Aim: find among 8 crystals of space group I4_1md one whose mean nearest-neighbour distance is 2.2228 Å, within 0.0300 Å. Candidates are run one by one with PBEsol in Quantum ESPRESSO. The mean atomic mass of every candidate is already known and is listed below.

| candidate | mean atomic mass (u) |
|---|---|
| NbAs | 84 |
| NbVO4 | 35 |
| IrWO4 | 73 |
| NbCrO4 | 35 |
| ZrTiO4 | 34 |
| BaInP | 94 |
| TaCrO4 | 49 |
| HfWO4 | 71 |

The choice is steered by earlier results for crystals of space group I4_1md, in which mean atomic mass and mean nearest-neighbour distance mostly rise together, a higher mean atomic mass going with a larger mean nearest-neighbour distance.

A first run on IrWO4 returns a mean nearest-neighbour distance of 1.9611 Å. Too low. Moving to a higher mean atomic mass, we try BaInP (94 u), which gives 2.8266 Å. A straight line through the last two results puts the target at a mean atomic mass of about 79 u. Of those left, NbAs (84 u) is nearest, and it gives 2.6054 Å. Stopping here. The target was 2.2228 Å, and the results together with the guiding rule put the mean atomic mass between 73 u and 84 u. No candidate still to be tried falls within that window. The nearest we got was IrWO4's value of 1.9611 Å.